**Finding the pressure at which Co2NiPtSi4 (Pm) reaches a set density**

Calculations with PBE in CP2K determine at which pressure the density of Co2NiPtSi4 (Pm) reaches 7.98 g/cm³, to within 0.01 g/cm³. Calculations are available only at 0, 1.5, 3, 4.5 and 6 GPa.

The first run, at 0 GPa, gives 7.85 g/cm³.

It is known that pressure raises the density. The value so far is too low, so the search continues with 3 GPa, which yields 7.98 g/cm³.

That result meets the target of 7.98 g/cm³ within the tolerance. The search stops after two runs.